# A worked search: formation energy across crystals that contain gallium

In this example we search 13 crystals that contain gallium for one with a formation energy of -1.174 eV/atom, within 0.050 eV/atom. Each candidate's formation energy is calculated in turn with r2SCAN in the unnamed code. Earlier calculations give the volume per atom for every candidate, as shown here.

| candidate | volume per atom (Å³) |
|---|---|
| Cs2LiGaH4F2 (C2/m) | 16.4 |
| GaAlP2 (I-42d) | 20.4 |
| Ga2In4Sb3As3 (P3m1) | 29.8 |
| Ga7Sb4As3 (Cm) | 26.1 |
| Th2Ga (I4/mcm) | 27.7 |
| SrAlGaS4 (P4/nbm) | 23.8 |
| ScAlGa (Imma) | 17.5 |
| Ga2SiGeO7 (Cm) | 11.0 |
| Be2GaCuS4 (I-42m) | 16.4 |
| Al4GaN5 (R-3m) | 8.5 |
| LaYSc8Ga2N12 (C2/m) | 12.1 |
| CaLiGa (P-6m2) | 23.3 |
| AlGaInP3 (P6_3mc) | 22.1 |

A helpful pattern from earlier results on crystals that contain gallium is that a larger volume per atom usually comes with a higher formation energy. We follow it when choosing. First, GaAlP2: the calculation gives -0.634 eV/atom. Since the value is too high, we look for a smaller volume per atom. Cs2LiGaH4F2 has 16.4 Å³, and its result is -1.217 eV/atom. This is close enough, so this crystal is our answer after two runs.